**Adjustment of share of Sn replaced by Zr to set the formation energy of TiSn3S8 (R-3m)**

The share of Sn replaced by Zr is sought at which TiSn3S8 (R-3m) has a formation energy of -1.1655 eV/atom, with a tolerance of 0.0500 eV/atom. Calculations with PET-OMat-S in UPET decide the question. Only the settings 0, 33.3, 66.7 and 100 % can be computed.

Starting at 100 %, the result is -1.4751 eV/atom.

With 66.7 %, the next run gives -1.1381 eV/atom. This setting was chosen because the first run, made at the outermost available setting, gave a value below the target, which leaves settings on one side only.

The deviation from -1.1655 eV/atom is within the tolerance. The search is complete after two runs.